This memo records a search for the biaxial strain in the (0001) plane at which MgS (P6_3mc) reaches a density of 2.05 g/cm³, give or take 0.01 g/cm³. All runs use PBEsol in the unnamed plane-wave code. For this check, calculations are possible at -2, -1, 0, +1 and +2 % only, and I cannot add intermediate settings.

The first run, at 0 %, gives 2.07 g/cm³. The value so far is too high. Since stretching a crystal usually lowers its density, I moved to +1 %, which gave 2.05 g/cm³. The result is within tolerance of the target, so no further runs are needed. Total: two runs.